We search for the biaxial strain in its plane at which the minimum optical phonon frequency of TaS2 (single layer) reaches 207 cm⁻¹ within 1 cm⁻¹, using PET-MAD-S 1.6 calculations in UPET 0.3.1. The available settings are limited to 0, +0.8, +1.6 and +3.2 %.

A first run at 0 % gives a value of 217 cm⁻¹. Because the first run already sits at the end of the available range and its result is too high, the search continues on the one remaining side with +0.8 %, which yields 215 cm⁻¹. The last two runs define a straight line that meets the target at about +4.00 %. We therefore calculate at +3.2 %, the nearest option, which gives 207 cm⁻¹. This lies within the tolerance of the target, and the search ends here.